The question addressed here is what pressure gives Si3Ge5 (P3m1) a mean nearest-neighbour distance of 2.3974 Å, to within 0.0010 Å. Each step is a calculation with PBEsol, carried out in VASP. The available settings are limited to 0, 0.5, 1, 1.5 and 2 GPa.

The search begins at 0 GPa, which yields 2.4006 Å. The value so far is too high. Since pressure usually brings the atoms closer together, the next run used 1 GPa, which gave 2.3906 Å. The last two runs, joined by a straight line, point to about 0.32 GPa. Taking the nearest available setting, 0.5 GPa, gives 2.3954 Å. No setting meets the target. The results for the neighbouring settings 0 GPa and 0.5 GPa lie either side of 2.3974 Å, but neither falls within the tolerance. The closer of the two is 0.5 GPa, at 2.3954 Å, and a straight line between them reaches 2.3974 Å at about 0.31 GPa.